The target is a minimum direct gap of 4.348 eV for La2ScInO6 (P2_1/c), within 0.010 eV. The setting to vary is biaxial strain in the (001) plane. Each run uses PBEsol in the unnamed code. The settings at which a calculation may be performed are restricted to -2.4, -1.2, 0, +1.2 and +2.4 %.

The first run is at +1.2 %. It gives 4.180 eV. The value is too low. With one run, the direction is open. A second run at +2.4 % yields 4.121 eV. A straight line through the last two runs reaches the target at about −2.2 %. The nearest available setting is −2.4 %. It gives 4.349 eV. This is within the tolerance. The search ends here.